The question is which strain along [0001] under uniaxial stress brings the electronic permittivity of ScInN2 (R-3m) to 8.18, within 0.01. Calculations with r2SCAN in the unnamed plane-wave code answer it. The set of possible settings is limited to -1.5, 0, +1.5 and +3 %.

The first run, at 0 %, gives 8.13.

This undershoots the target. A second setting, −1.5 %, tests the direction. The result is 8.10.

The linear estimate from the last two runs is about +2.5 %. The closest setting on offer is +3 %. The result is 8.26.

The target lies between the results at 0 % and +3 %. The next run is at +1.5 %, between the two. It gives 8.18.

This is within the tolerance. The search ends.